The question to be answered is which of 12 crystals that contain indium has a Debye temperature of 503.51 K, within 10.00 K. The Debye temperature is calculated for one candidate at a time with PET-OMAD-S in UPET.

Earlier calculations provide the mean nearest-neighbour distance for every candidate, as given in the following table.

```
candidate	structure	mean nearest-neighbour distance (Å)
InPd3	Cu3Au type	2.81
InAlN2	P3m1	1.98
Mg2GaIn3O8	R-3m	2.05
Al2InAsP2	P3m1	2.43
InC	rock salt	2.39
In2HgSe4	I-4	2.61
Y2Sc6AlInN10	P1	2.18
AlIn3SbAsP2	Cm	2.51
ScTaIn2As2	F222	2.79
In3Ag12Au	Pmmm	2.89
AlGa3In2Sb6	P31m	2.68
NaInSe2	R-3m	2.82
```

The selection is guided by earlier results for crystals that contain indium, in which a larger mean nearest-neighbour distance mostly accompanies a lower Debye temperature. A first calculation is made for AlIn3SbAsP2, giving 257.29 K. A value below the target calls for a crystal with a smaller mean nearest-neighbour distance. The choice falls on Mg2GaIn3O8 (2.05 Å), which yields 457.12 K. Since the result falls short of the target, the next candidate should have a smaller mean nearest-neighbour distance. InAlN2 is chosen (1.98 Å), and 510.37 K is obtained. This result is within the tolerance of the target, so the search among the crystals is complete.